Among 11 crystals of space group Fm-3m, a crystal with a Debye temperature of 572.40 K, within 20.00 K, is sought. Candidates are calculated one after another with PBEsol, using VASP. For each candidate, the mean nearest-neighbour distance has already been calculated. The values are as follows.

| candidate | mean nearest-neighbour distance (Å) |
|---|---|
| Sr6BiSbN2 | 2.794 |
| Ta3V | 2.782 |
| FeW3 | 2.667 |
| Cs2CdPbH6 | 2.288 |
| GaPt7 | 2.761 |
| Cs2PtBr6 | 2.761 |
| Ba2ZrPbO6 | 2.267 |
| BaTi2PbO6 | 2.140 |
| Cu6AuPt | 2.609 |
| Cs2AgBiBr6 | 3.002 |
| Sr2GaSbO6 | 2.131 |

Among crystals of space group Fm-3m, earlier results indicate that a larger mean nearest-neighbour distance mostly goes with a lower Debye temperature. The search uses this as a guide. Beginning with Sr6BiSbN2, the calculation yields a Debye temperature of 299.46 K. The result lies below the target. Moving to a smaller mean nearest-neighbour distance, the next candidate is Ba2ZrPbO6 (2.267 Å), which gives 438.96 K. Because the result lies below the target, the choice falls on a crystal with a smaller mean nearest-neighbour distance, namely Sr2GaSbO6 (2.131 Å). The calculated value is 564.75 K. The crystal thus meets the target of 572.40 K, and the search concludes.